For VCoSi (half-Heusler) I looked for the strain along [001] under uniaxial stress that gives a minimum optical phonon frequency of 299.9 cm⁻¹, accepting a deviation of up to 1.0 cm⁻¹. The calculations were done with PET-OMat-S+D3(BJ) in UPET. I can run the calculation at 0, +1, +2 and +3 % and at no other setting.

Starting point: 0 %, with a result of 313.6 cm⁻¹. The first run was at the end of the setting range, and its value was too high. With only one direction left, I moved to +2 %, which gave 299.8 cm⁻¹. That meets the target within tolerance. I ended the search after two runs.